Goal: find which of 11 crystals that contain magnesium has a formation energy of -1.0889 eV/atom, within 0.1000 eV/atom. The formation energy is calculated for one candidate at a time with r2SCAN in VASP. Each candidate and its mean nearest-neighbour distance, computed earlier:

```
candidate	mean nearest-neighbour distance (Å)
MgB (P6_3/mmc)	2.06
MgAuPd2 (P4_2/mmc)	2.72
MgPb2Te2Se (I4/mmm)	2.87
Mg2TiSiO6 (R3)	1.85
Mg2Zn5CdO8 (Cm)	1.98
Ca2MgWO6 (P2_1/c)	2.02
LaMgInO4 (I4mm)	2.01
Mg3Zn5Te8 (Pmm2)	2.68
Mg14CdSb (P-6m2)	3.13
MgTe (rock salt)	2.97
Mg3Zn4Cd2Se9 (Cm)	2.50
```

Guide for the choice: in earlier results for crystals that contain magnesium, mean nearest-neighbour distance and formation energy mostly rise together, a larger mean nearest-neighbour distance with a higher formation energy.

A first calculation for MgPb2Te2Se gives -0.6781 eV/atom. The value lies above the target. A smaller mean nearest-neighbour distance is called for, and MgAuPd2, at 2.72 Å, gives -0.4838 eV/atom. The result for MgAuPd2 moved away from the target, against the rule of thumb, so the mean nearest-neighbour distance is not all that counts. The search goes on. Since the value is too high, Mg3Zn4Cd2Se9 is tried next for its smaller mean nearest-neighbour distance of 2.50 Å. It gives -1.0234 eV/atom. Close enough to -1.0889 eV/atom, so this crystal is the one looked for.